Target: a minimum direct gap of 1.53 eV for Mg2Zn3O5 (R3m), within 0.01 eV, reached by adjusting the pressure. Each run is a vdW-DF2 calculation in SIESTA 5.4.2. Calculations are possible at 0, 2, 4, 6 and 8 GPa and at no other setting.

The search begins at 0 GPa, which gives 1.49 eV.

The result from the first run, made at one end of the settings, is too low. The search is thus confined to one side, and 2 GPa follows. The value obtained is 1.53 eV.

This result lies within the tolerance, so no further runs are needed. Total: two runs.